# Target work function in films with (111) faces: candidate search

The question is which of 12 films with (111) faces reaches a work function of 4.629 eV within 0.050 eV. Calculations with LDA in GPAW 26.7.0 address one candidate at a time. The table below lists the mean nearest-neighbour distance of every candidate, taken from earlier calculations.

```
candidate       crystal structure                     film  mean nearest-neighbour distance (Å)
Te(111)                     Pm-3m                    3.6 Å                                2.792
MnPt3(111)             Cu3Au type                    6.7 Å                                2.685
Li3Sb(111)             Cu3Au type                    7.1 Å                                2.825
Mg9CdHg2(111)                   –   8 Å, Hg at the surface                                3.021
Ir3Si4Ge2(111)                  –  10 Å, Ge at the surface                                2.423
CoSi2(111)               fluorite                   15.3 Å                                2.277
Al3Co(111)             Cu3Au type                    4.3 Å                                2.536
Mg3Cd(111)                      –   8 Å, Cd at the surface                                3.051
Al(111)                       fcc                   18.7 Å                                2.818
Mg9CdBi2(111)                   –   8 Å, Bi at the surface                                3.051
LiCd(111)                   Fd-3m                   11.2 Å                                2.737
Mg9CdAg2(111)                   –   8 Å, Ag at the surface                                2.981
```

For films with (111) faces, earlier results indicate that work functions mostly fall as mean nearest-neighbour distances rise. Candidates are chosen accordingly.

The search begins with Mg3Cd(111), which gives 4.048 eV.

That is too low. Next comes a crystal with a smaller mean nearest-neighbour distance: Li3Sb(111), at 2.825 Å. It gives 4.045 eV.

The result for Li3Sb(111) moved away from the target, against the rule of thumb. Mean nearest-neighbour distance is not all that counts. The search continues. Since the result is below the target, I picked a crystal with a smaller mean nearest-neighbour distance, Al3Co(111) with 2.536 Å, and got 4.655 eV.

With a target of 4.629 eV, this crystal meets the criterion, and no further crystals are needed.